The question here is which pressure brings the volume per atom of GaBi (zinc blende) to 31.8 Å³ within 0.1 Å³. It is answered with PBE calculations in GPAW 26.7.0. The choice is limited to 0, 1, 2 and 4 GPa, because runs were possible only at these settings.

The first run, at 0 GPa, gives 33.4 Å³. Up to this point the value was too high. It is known that pressure lowers the volume per atom, so the search moved to 1 GPa and obtained 32.5 Å³.

From a straight line through the last two runs, the target should be reached near 1.8 GPa. The run at 2 GPa, the nearest available setting, gives 31.8 Å³. This is within the tolerance, so the search ended after three runs.